## Finding the pressure that gives H2C6S2I2O (P-1) the wanted lattice parameter b

The lattice parameter b of H2C6S2I2O (P-1) depends on the pressure. Target: 7.320 Å, tolerance 0.050 Å. Each run is an rVV10 calculation in the unnamed plane-wave code. Runs are possible at 0, 1.5, 3 and 4.5 GPa only.

Start at 0 GPa. Result: 7.488 Å. It is known that pressure usually shortens the lattice parameters. The value is too high, so 3 GPa is the next setting. It gives 7.063 Å. A straight line through the last two runs reaches the target at about 1.2 GPa. The nearest available setting is 1.5 GPa. It gives 7.228 Å. The target 7.320 Å sits between the results for 0 GPa and 1.5 GPa. These settings are neighbours, and no setting lies between them. Neither result is within the tolerance. Best result: 7.228 Å, from 1.5 GPa. Estimated crossing point on a straight line: about 1.0 GPa.